A search over biaxial strain in the (001) plane for a target maximum zone-centre phonon frequency without LO shift in InN (rock salt)

This protocol describes a search for the biaxial strain in the (001) plane at which the maximum zone-centre phonon frequency without LO shift of InN (rock salt) equals 288.47 cm⁻¹ within 6.00 cm⁻¹. All runs use PBEsol in VASP 6.6.1. For this question, only the settings 0, +0.8, +1.6 and +2.4 % are open to us in the runs.

Run 1 is made at 0 %. Result: 276.85 cm⁻¹.
Because the opening run was made at an extreme setting and already gave a value that is too low, the search can only move in one direction. We continue with +0.8 %, which yields 305.65 cm⁻¹.
No available setting meets the tolerance. The target of 288.47 cm⁻¹ falls between the results for the neighbouring settings 0 % and +0.8 %, yet both miss it by too much. Closest is 0 %, which gave 276.85 cm⁻¹. Interpolating linearly between the two results, the target would be reached at about +0.32 %.